At what isotropic strain does SnO (P4/nmm) have a volume per atom of 16.9 Å³, to within 0.1 Å³? I find out with calculations in the unnamed code, using PBE+D3(BJ). Only the settings -3, -2.4, -1.8, -1.2, -0.6 and 0 % are open to calculation.

At −0.6 % the result is 17.2 Å³. The value so far is too high. Since a stretched lattice has more volume per atom, I move to −2.4 %, which gives 16.3 Å³. Drawing a straight line through the two latest results, I expect the target at roughly −1.20 %. The nearest setting I can use is −1.2 %. It gives 16.9 Å³. This meets the target of 16.9 Å³ within the tolerance, so no further run is needed.